## Screening crystals with the cubic perovskite structure by median optical transition energy

Which of 9 crystals with the cubic perovskite structure has a median optical transition energy of 5.7 eV, within 0.3 eV? The median optical transition energy is calculated for one candidate at a time with PBEsol in GPAW.

The band gap of every candidate is known from earlier calculations and listed below.

```json
[
  {"candidate": "NaCdF3", "band gap (eV)": 2.407},
  {"candidate": "SrTiO3", "band gap (eV)": 1.852},
  {"candidate": "KCdF3", "band gap (eV)": 2.893},
  {"candidate": "RbCdF3", "band gap (eV)": 2.987},
  {"candidate": "TiGeO3", "band gap (eV)": 2.009},
  {"candidate": "LaYO3", "band gap (eV)": 2.056},
  {"candidate": "GeSnO3", "band gap (eV)": 1.738},
  {"candidate": "LaAlO3", "band gap (eV)": 3.420},
  {"candidate": "CsCdF3", "band gap (eV)": 3.169}
]
```

Among crystals with the cubic perovskite structure, a larger band gap has mostly gone with a higher median optical transition energy in earlier results, and the search uses this.

We begin with KCdF3. Its median optical transition energy comes out as 12.4 eV. Since the value exceeds the target, we pick GeSnO3, with a smaller band gap of 1.738 eV. Its result is 4.5 eV. A linear estimate from the last two results places the target near a band gap of 1.913 eV. The closest candidate left is SrTiO3, at 1.852 eV, which yields 5.9 eV. This is the crystal the search was looking for. It took three runs.